Among 17 crystals that contain tungsten, a mean nearest-neighbour distance of 1.91 Å, within 0.03 Å, is sought. Each candidate is calculated in turn with r2SCAN in GPAW. The following table gives the known mean atomic mass of each candidate.

| candidate | mean atomic mass (u) |
|---|---|
| Al4W (Cm) | 58 |
| PtIrRuW (Pmm2) | 168 |
| TaWMo2As2P2 (Pm) | 96 |
| WMo5 (C2/m) | 111 |
| PtWSi (Cmcm) | 136 |
| WB4 (Immm) | 45 |
| W3Mo5N8 (P-6m2) | 71 |
| Al2NiW (Heusler) | 74 |
| NbCo4W (P-6m2) | 85 |
| NbW2Si4Ge2 (C2/m) | 80 |
| PtRhW6 (P4/mmm) | 175 |
| W5Mo3 (P2) | 151 |
| ZrWN (P4/nmm) | 96 |
| IrWO4 (I4_1md) | 73 |
| SrWO4 (I4_1/a) | 56 |
| WMo3C4 (Pmm2) | 65 |
| MgCdW2O8 (P2) | 53 |

Among crystals that contain tungsten, those with a higher mean atomic mass have mostly had a larger mean nearest-neighbour distance in earlier results, and the search uses this.

The first candidate is PtRhW6, with a mean nearest-neighbour distance of 2.80 Å. This is too high, so the next candidate has a lower mean atomic mass: WMo3C4, with 65 u. It gives 2.19 Å. Too high. Next is a crystal with a lower mean atomic mass: WB4, at 45 u. It gives 1.87 Å. Drawing a straight line through the two most recent results points to a mean atomic mass of roughly 47 u. Among the candidates left, MgCdW2O8 lies closest, at 53 u, and its calculation returned 1.88 Å. This meets the target within the tolerance, so the search ends here with this crystal.